Choosing the strain along [100] under uniaxial stress that gives K2PO3F (Pnma) its target volume per atom

Which strain along [100] under uniaxial stress gives K2PO3F (Pnma) a volume per atom of 15.966 Å³, within 0.020 Å³? Runs with r2SCAN in VASP settle this. Restrict the search to -1.2, 0, +1.2 and +2.4 %, since these are the only settings at which runs can be carried out.

At 0 % the result is 16.085 Å³.

The value so far is too high. Since stretching a crystal usually gives it more volume, the next setting to try is −1.2 %, which gives 15.967 Å³. This falls within the tolerance, which ends the search.